# Screening crystals with the fluorite structure for a target lattice parameter a

Which of 15 crystals with the fluorite structure has a lattice parameter a of 5.495 Å, within 0.100 Å? Candidates are calculated one at a time with PBE in GPAW.

Known mean atomic mass for all candidates:

```
candidate	mean atomic mass (u)
MgO2	18.8
TiH2	16.6
BaCl2	69.4
VO2	27.6
CrO2	28.0
ZrO2	41.1
CoCu2	62.0
IrSn2	143.2
AgSn2	115.1
CrH2	18.0
ZrH2	31.1
HfH2	60.2
PbF2	81.7
NiSi2	38.3
TiO2	26.6
```

Among crystals with the fluorite structure, earlier results show that a higher mean atomic mass mostly goes with a larger lattice parameter a. This guides the choice of candidates.

1. Starting with HfH2, the result is 4.731 Å.
2. Next, with a higher mean atomic mass: BaCl2 (69.4 u), giving 7.385 Å.
3. The last two results give a linear estimate of about 62.8 u for the mean atomic mass, so CoCu2, at 62.0 u, is next. It gives 5.543 Å.

The crystal therefore meets the target 5.495 Å, which completes the search.